Target minimum direct gap search in crystals of space group P6_3/mmc

Which of 9 crystals of space group P6_3/mmc has a minimum direct gap of 2.88 eV, within 0.10 eV? The minimum direct gap is calculated with HISS in the unnamed plane-wave code, one candidate at a time. Before the calculations, each structure was relaxed with r2SCAN.

Listed below: the known mean atomic mass of all candidates.

| candidate | mean atomic mass (u) |
|---|---|
| NaTaO2 | 58.98 |
| AlAgO2 | 41.71 |
| YNbN2 | 52.46 |
| GaInS3 | 56.14 |
| ZnMoN2 | 47.34 |
| KTaO2 | 63.01 |
| GaInO3 | 46.51 |
| LiO | 11.47 |
| LiTaO2 | 54.97 |

Earlier results for crystals of space group P6_3/mmc show that those with a higher mean atomic mass mostly have a smaller minimum direct gap. This guides the choice.

Starting with GaInO3 gives 4.60 eV.

With the value too high, KTaO2 is tried next for its higher mean atomic mass of 63.01 u. Result: 2.47 eV.

From the last two results, a straight line points to a mean atomic mass near 59.83 u. Running NaTaO2, at 58.98 u, gives 2.94 eV.

With a result matching 2.88 eV, this crystal is the one looked for. It took three runs.